For Si (diamond), the goal is a volume per atom of 19.726 Å³ within 0.020 Å³, and PBE+D2 calculations in ABINIT 10.8.3 are used to find the strain along [111] under uniaxial stress that achieves it. Because the runs could be performed only at -1.6, -0.8, 0, +0.8 and +1.6 %, the search for the wanted value is restricted to these settings.

Starting at 0 %, the calculation returns 19.812 Å³. The value so far was too high. Because stretching a crystal usually gives it more volume, the next run used -1.6 %, which gave 19.615 Å³.

A linear estimate from the last two runs points to about -0.70 %, so we run at -0.8 %, the closest available setting, and obtain 19.713 Å³. This meets the target of 19.726 Å³ within the tolerance, and the search stops.